Search over biaxial strain in the (001) plane for the target mean nearest-neighbour distance of Al2O3 (C2/m)

Objective: find the biaxial strain in the (001) plane at which the mean nearest-neighbour distance of Al2O3 (C2/m) reaches 1.8034 Å, within 0.0009 Å. Method: PBEsol calculations in VASP 6.6.1. The set of permitted settings is 0, +1, +2 and +3 %. Runs outside this set are not possible.

Starting at 0 %, the calculation gives 1.7919 Å. Value so far: too low. Known behaviour: stretching a crystal usually moves its atoms apart. Next setting: +2 %, result 1.8014 Å.

The step was too small. Going further, to +3 %, gives 1.8060 Å. The results for the adjacent settings +2 % and +3 % enclose 1.8034 Å, yet each lies outside the tolerance. The closest result belongs to +2 % and amounts to 1.8014 Å. Joining the two results by a straight line gives an estimate of about +2.4 % for the target.